Our search covers 12 crystals that contain lanthanum. The target is a maximum zone-centre phonon frequency without LO shift of 187.9 cm⁻¹ with a tolerance of 30.0 cm⁻¹. Each step is one calculation with PBE in the unnamed code. The mean atomic mass of every candidate is known beforehand and is shown below.

| candidate | mean atomic mass (u) |
|---|---|
| LaMg (CsCl type) | 81.6 |
| CaLaBi2O6 (Fm-3m) | 69.3 |
| La2InNiSb4 (P-4m2) | 117.3 |
| LiLaZrTiO6 (P2/m) | 38.1 |
| LiLaTi2O6 (P4/mmm) | 33.8 |
| La3Al (Cu3Au type) | 110.9 |
| La5Pb3 (P6_3/mcm) | 164.5 |
| KLaZrTiO6 (P2/m) | 41.3 |
| La4CdS6O (P6_3mc) | 73.0 |
| LaY4N5 (R-3m) | 56.5 |
| La3Pb (Cu3Au type) | 156.0 |
| La2YAl3O9 (P4/mmm) | 39.4 |

Earlier results for crystals that contain lanthanum show that those with a higher mean atomic mass mostly have a lower maximum zone-centre phonon frequency without LO shift. We use this to guide the choice.

We begin with LiLaTi2O6. Its maximum zone-centre phonon frequency without LO shift comes out as 771.2 cm⁻¹. That is too high, so next we pick a crystal with a higher mean atomic mass: La2InNiSb4, at 117.3 u. It gives 160.8 cm⁻¹. That value is near enough to the target, and we stop here with this crystal.